This search looked for the share of Ga replaced by B at which Sc2AlGaN4 (P3m1) had a mean nearest-neighbour distance of 1.98 Å, within 0.01 Å. All runs used PBEsol in VASP 6.6.1. Runs could be carried out only at 0, 33.3, 66.7 and 100 %.

We started at 100 %, which gave 1.83 Å. The opening run sat at one end of the range of settings, and its result was too low. That left settings on one side only, and the run at 33.3 % that followed gave 1.89 Å. The change was in the right direction but too small, so we went on to 0 % and obtained 1.98 Å. That result was close enough to 1.98 Å, so the search stopped after three runs.